Among 13 crystals of three elements, we are looking for one with a refractive index of 1.784, within 0.040. We compute the refractive index for one crystal after another, using LDA in Quantum ESPRESSO. We took the structures as relaxed with PBEsol and did not relax them again.

The table below lists the minimum direct gap for each candidate, taken from earlier calculations.

| candidate | structure | minimum direct gap (eV) |
|---|---|---|
| Sc3AlN4 | P-43m | 2.4 |
| AlBN2 | R3m | 3.9 |
| K2PdCl4 | P4/mmm | 1.5 |
| CaBe2N2 | P-3m1 | 2.8 |
| YAuO2 | P6_3/mmc | 2.6 |
| BaBrF | P4/nmm | 4.6 |
| BaSb2O6 | P-31m | 3.1 |
| NaAgBr2 | P4/mmm | 2.4 |
| BaTiO3 | cubic perovskite | 1.8 |
| AlAsO4 | I-4 | 4.3 |
| ZrHfO4 | Cmmm | 3.6 |
| PbTiO3 | P4mm | 2.2 |
| CaClF | P4/nmm | 5.4 |

We can use a trend from earlier results: among crystals of three elements, when the minimum direct gap goes up, the refractive index mostly goes down. So when the refractive index should be lower, we pick a candidate whose minimum direct gap is larger. Starting with BaBrF, the refractive index is 1.843. Too high. CaClF, whose minimum direct gap is 5.4 eV, is larger in minimum direct gap and gives 1.783. That settles it: this is the crystal we were looking for, found after two runs.